At which biaxial strain in the (010) plane does the band gap of Al6GaP7 (Cm) reach 2.44 eV, within 0.03 eV? We answer this with PBE0 calculations in the unnamed code. The geometries used here come from earlier relaxations with r2SCAN. Runs can be performed at -3, -2, -1 and 0 %, but not at any intermediate setting.

Our first run is at 0 % and gives 2.95 eV. Starting from an extreme setting, the first result came out too high. This leaves the settings on one side only, and the next run, with -1 %, yields 2.83 eV. We moved in the right direction but fell short, and try -3 % next. It gives 2.44 eV. That result meets the target of 2.44 eV within the tolerance, and we stop after three runs.